The task is to find, among 8 films with (001) faces, a crystal whose electron affinity is 5.8 eV within 0.1 eV. Each candidate is computed in turn with PBE in CP2K. Structural relaxation was not part of these runs: it had been done before with PBEsol.

The band gap of each candidate is known from earlier calculations and is listed in the table below.

| candidate | crystal structure | film | band gap (eV) |
|---|---|---|---|
| MgTi2O5(001) | Cmcm | 5.0 Å | 2.75 |
| HfSe2(001) | P2_1/c | 12.9 Å | 0.98 |
| Zn2Sn2SO5(001) | – | 12 Å, S at the surface | 0.36 |
| LiScTe4(001) | P2_1/c | 10.4 Å | 0.52 |
| Ag2CO3(001) | P2_1/m | 9.8 Å | 1.19 |
| HfO2(001) | rutile | 4.8 Å | 2.68 |
| Ir2SbAsS2(001) | P2_1 | 11.8 Å | 0.42 |
| ZrHfO4(001) | P2_1 | 15.7 Å | 2.38 |

For films with (001) faces, a larger band gap mostly goes with a smaller electron affinity, as earlier results show. We use this to choose. A first calculation on MgTi2O5(001) returns 3.2 eV. To bring the value up, the next candidate has a smaller band gap: HfSe2(001) (0.98 eV). It returns 4.4 eV. Too low, then. Next is Ir2SbAsS2(001), whose band gap of 0.42 eV is smaller, and it yields 4.5 eV. As the value falls short of the target, the next candidate should have a smaller band gap. This is Zn2Sn2SO5(001), at 0.36 eV, which gives 5.8 eV. This is the crystal we were looking for, so the search ends.